### What strain along [010] under uniaxial stress gives GaIn3Te3Se (Cm) the wanted transverse strain

For GaIn3Te3Se (Cm) I look for the strain along [010] under uniaxial stress that brings the transverse strain to -0.314 %, give or take 0.060 %, using PBEsol in VASP. I can only run the calculations at -1.5, -0.75, +0.75 and +1.5 %.

The first setting I try is -0.75 %. Result: 0.278 %.

A crystal that is stretched in one direction usually shrinks across it. With the current value too high, that points me to +0.75 %, and the run there gives -0.283 %. That is within the tolerance, so I stop here after two runs.